## A survey of crystals that contain magnesium for a chosen band gap

Calculations with GPAW 26.7.0 at the HSE06@PBE level are applied to 15 crystals that contain magnesium, one at a time, to find a crystal whose band gap is 5.203 eV within 0.100 eV. The geometries entering these calculations stem from an earlier relaxation with PBEsol. Listed below is the known mean atomic mass of each candidate crystal.

| candidate | structure | mean atomic mass (u) |
|---|---|---|
| Mg3P2 | Pn-3m | 26.97 |
| MgSe | wurtzite | 51.64 |
| Sr3MgO4 | Pm-3m | 43.90 |
| MgAl2S4 | Pnma | 29.50 |
| Mg2Zn3BeTe6 | P3m1 | 84.95 |
| Mg4Ga2O7 | P6_3/mmc | 26.82 |
| Mg3SbH3 | Pm-3m | 28.24 |
| MgZnO2 | Pmc2_1 | 30.42 |
| Mg4HfGeO8 | P3m1 | 34.02 |
| Mg2Zn3HgO6 | C2 | 45.11 |
| MgZnSe2 | R-3m | 61.91 |
| MgSiO3 | R-3 | 20.08 |
| MgAl4CdO8 | F-43m | 26.62 |
| MgIn2S4 | spinel | 54.60 |
| MgAl2S4 | spinel | 29.50 |

The choice of candidates was guided by earlier results for crystals that contain magnesium, in which a higher mean atomic mass is mostly accompanied by a smaller band gap.

The search starts with Mg2Zn3HgO6, for which the calculation gives 2.193 eV. Because the last value is too low, MgSiO3 is chosen next for its lower mean atomic mass of 20.08 u, yielding 8.003 eV. On a linear estimate from the two latest results, the target corresponds to a mean atomic mass of roughly 32.14 u, so MgZnO2 (30.42 u), the closest of those left, is calculated next and yields 3.869 eV. Drawing a straight line through the two most recent results places the target at a mean atomic mass of roughly 27.08 u, which leads to Mg3P2 (26.97 u) and a result of 1.799 eV. With Mg3P2 the search moves away from the target, which indicates that the mean atomic mass alone does not decide the outcome. As the result falls short of the target, the search turns to a crystal with a lower mean atomic mass, namely MgAl4CdO8 (26.62 u), and obtains 5.289 eV. This crystal is therefore the one that was sought, and the search ended there.